This search goes through 12 crystals that contain lithium to find one with a transverse speed of sound of 1.2 km/s, within 0.1 km/s. The transverse speed of sound is calculated for one candidate at a time, using PET-OMat-S in UPET. We start from the mean nearest-neighbour distance of the candidates, which earlier calculations have already provided.

| candidate | mean nearest-neighbour distance (Å) |
|---|---|
| CaLiGa (P-6m2) | 2.94 |
| LiFe3Co3Si3Ge (R3m) | 2.36 |
| NaLi3Cl4 (Pm-3m) | 2.66 |
| LiCrS2 (C2/m) | 2.47 |
| Li2S (antifluorite) | 2.47 |
| CaLiAlAs2 (Pmmm) | 2.68 |
| Li2AlGaTeSe3 (P1) | 2.49 |
| Li2In (Cmcm) | 2.82 |
| Li2CuPb (F-43m) | 2.79 |
| LiMg4B3N6 (Im-3m) | 1.67 |
| LiV2AgO4 (P2/m) | 1.98 |
| SrLi2 (cubic Laves) | 3.43 |

Among crystals that contain lithium, a larger mean nearest-neighbour distance has mostly gone together with a lower transverse speed of sound in earlier results, which helps guide the choice here. Starting with LiFe3Co3Si3Ge, we get 3.5 km/s. That is too high. The next candidate, SrLi2, has a larger mean nearest-neighbour distance (3.43 Å) and gives 1.2 km/s. This crystal meets the target of 1.2 km/s within the tolerance, and the search ends.